**Band gap across crystals of space group R3 that contain oxygen**

Among 15 crystals of space group R3 that contain oxygen, I searched for one with a band gap of 3.96 eV, within 0.20 eV. The calculations used PBEsol in FLEUR, one candidate per run. The geometries come from an earlier relaxation with PBE. That is not the method behind the values here. The mean atomic mass is already known for each candidate. Here it is:

| candidate | mean atomic mass (u) |
|---|---|
| Y3GaO6 | 43 |
| NaLiNb2O6 | 31 |
| LuAl2GaO6 | 39 |
| AlGa2InO6 | 38 |
| GaBi3O6 | 79 |
| Cd2GeSnO6 | 51 |
| TiFe2BiO6 | 46 |
| ScGaBi2O6 | 63 |
| ZrMn2SnO6 | 42 |
| GaIn3O6 | 51 |
| Zn2GePbO6 | 51 |
| KLiNb2O6 | 33 |
| ScAl2GaO6 | 26 |
| AlIn3O6 | 47 |
| Na2TaNbO6 | 42 |

Earlier results for crystals of space group R3 that contain oxygen show that those with a higher mean atomic mass mostly have a smaller band gap. I used that to choose among the candidates. The first candidate is ScGaBi2O6. Its band gap comes out as 2.96 eV. Too low, so I picked Cd2GeSnO6, whose mean atomic mass is lower at 51 u. Its result is 0.53 eV. Cd2GeSnO6 took the result further from the target. That shows the mean atomic mass is only a rough guide. To raise the result, the next crystal has a lower mean atomic mass: ScAl2GaO6, at 26 u. Its calculation gives 4.12 eV. So this is the crystal that meets 3.96 eV.